At what share of Ti replaced by Zn does TiRu (CsCl type) reach a density of states near the Fermi level of 0.253 states/eV per atom, to within 0.002 states/eV per atom? To find out, we run r2SCAN calculations in VASP 6.6.1 at several settings. Only the following settings are available for runs: 0, 6.25, 12.5 and 25 %.

Running at 12.5 % first, we obtain 0.338 states/eV per atom. That is too high, and one run does not tell us which way to go, so we try 25 % next. It gives 0.599 states/eV per atom. Going by a straight line through the two latest results, the target should be at roughly 8.4 %. So we take 6.25 %, the nearest available, and obtain 0.252 states/eV per atom. Since the value is within the tolerance, the workflow stops at this point.